This section looks for one among 12 crystals that contain yttrium with an effective electron mass of 0.83 mₑ, within 0.06 mₑ. Candidates are calculated one at a time with PBEsol in CP2K 2026.2. Earlier calculations give the minimum direct gap for every candidate. They are listed below.

| candidate | structure | minimum direct gap (eV) |
|---|---|---|
| YIn3C3 | P6_3/mmc | 0.480 |
| Y2ScGaN4 | R-3m | 1.330 |
| SrYGaO4 | I4mm | 4.151 |
| LaYCl6 | P-6 | 4.154 |
| La3YO6 | Cm | 3.878 |
| Y2Ge2Te5 | P-3m1 | 0.870 |
| Cs2NaYCl6 | Fm-3m | 5.101 |
| YScGaN3 | P3m1 | 1.728 |
| La2YAlO6 | R-3 | 4.638 |
| YGa4BN6 | P3m1 | 1.724 |
| YTlGe2N4 | I-4 | 0.833 |
| KYHg2Cl8 | Cm | 2.026 |

Earlier results for crystals that contain yttrium show that those with a larger minimum direct gap mostly have a larger effective electron mass. This guides the choice. The search begins with Y2Ge2Te5, which gives 0.16 mₑ. The result is too low. The next candidate is KYHg2Cl8, with a larger minimum direct gap of 2.026 eV. It gives 0.82 mₑ. The value is close enough to 0.83 mₑ. This crystal is therefore the answer.